Searching crystals of space group P1 for a wanted mean nearest-neighbour distance

Among 13 crystals of space group P1, we look for a mean nearest-neighbour distance of 2.5562 Å. A deviation of up to 0.0200 Å is accepted. Candidates are calculated one by one with PBEsol, using VASP.

The mean atomic mass is already known for each candidate. The table lists it.

```
candidate	mean atomic mass (u)
CdHg4Te4Se	150.41
Mg4Ga2Ag2Se3S5	53.10
KBa2Na3Sn2O8	46.76
TiSiGeSnO8	32.94
In4Te3S3	93.83
Al5SbAs2P2	46.85
Cu2Au3Sn	139.45
MgGeSbAs	73.40
HfSnSe3S	94.36
KCrSbAsS7	46.56
ReWMo2As4P4	82.13
Si10Ge5C	41.00
AlGa3In2Sb3As3	87.99
```

We use a trend from earlier results. In crystals of space group P1, the mean nearest-neighbour distance is mostly larger when the mean atomic mass is higher. The first candidate is HfSnSe3S. Its mean nearest-neighbour distance comes out at 2.6260 Å. Since the result is too high, we choose a crystal with a lower mean atomic mass. This is ReWMo2As4P4, at 82.13 u. Its result is 2.3556 Å. A straight line through the last two results reaches the target at a mean atomic mass near 91.20 u. The closest candidate still left is In4Te3S3 (93.83 u), which gives 2.5431 Å. That matches the target. The search stops here.